Goal: find the biaxial strain in the (110) plane at which the maximum zone-centre phonon frequency without LO shift of C (diamond) reaches 1335.5 cm⁻¹, within 10.0 cm⁻¹. Calculations with PBEsol in the unnamed code answer this. Possible settings: -3, -1.5, 0, +1.5 and +3 % only.

Starting at +1.5 %: 1293.8 cm⁻¹. Too low, with no direction known from one run. Second run at -1.5 %: 1363.2 cm⁻¹.

A linear estimate from the last two runs points to about -0.3 %. The closest available setting, 0 %, gives 1305.9 cm⁻¹. Search ends without a match. 1335.5 cm⁻¹ lies between the results of the neighbours -1.5 % and 0 %, yet both miss the tolerance. -1.5 % comes closest at 1363.2 cm⁻¹, and linear interpolation puts the target near -0.8 %.